Calculations with PBEsol in ABINIT 10.8.3 are used to find the biaxial strain in the (010) plane at which the effective hole mass of Al2InN3 (Cc) equals 0.66 mₑ to within 0.01 mₑ. Only -1.5, -0.75, 0, +0.75 and +1.5 % are available as settings for the runs.

The first run, at −1.5 %, gives 0.75 mₑ.

Setting 0 % was chosen next. The first run, at the end of the available range, had given a value above the target, which leaves only settings on one side. The run with 0 % gives 0.70 mₑ.

The last two runs, joined by a straight line, point to roughly +1.20 %. Run at +1.5 %: 0.66 mₑ.

This agrees with the target within tolerance, which ends the search.